The question here is at which biaxial strain in the (11-20) plane the strain normal to the plane of TiCrC2 (R-3m) reaches 0.968 %, within 0.100 %. We answer it with PBEsol calculations in Quantum ESPRESSO 7.5. Calculations are possible at -1.6, -0.8, +0.8 and +1.6 %, and at no other settings.

Running at +1.6 % first, we obtain -0.929 %. The current result is too low. It is known that a crystal that is stretched in a plane usually gets thinner across it, so the search continues with +0.8 %. This gives -0.474 %. The last two results, joined by a straight line, point to about -1.74 %. Running at the nearest available setting, -1.6 %, gives 1.022 %. This is within the tolerance of the target, so the search stops here.